Goal: a minimum direct gap of 0.78 eV (within 0.03 eV) for H2C3S2 (P2_1/c), to be reached by adjusting the pressure. All runs used rVV10 in the unnamed plane-wave code. We could run the calculations at 0, 2, 4, 6 and 8 GPa, and at no other settings.

The series began at 0 GPa, with a result of 1.22 eV.
The first run had used a setting at one end of the range, and its result was too high. Only settings on one side were left, so 2 GPa came next. It gave 1.03 eV.
From a straight line through the last two points, the target lay at about 4.6 GPa. At 4 GPa, the nearest available setting, the result was 0.89 eV.
A linear estimate placed the target at about 5.6 GPa. The run was made at 6 GPa instead, as the nearest possible setting, and gave 0.77 eV.
This result was close enough to the target of 0.78 eV, within the tolerance, and the search was finished.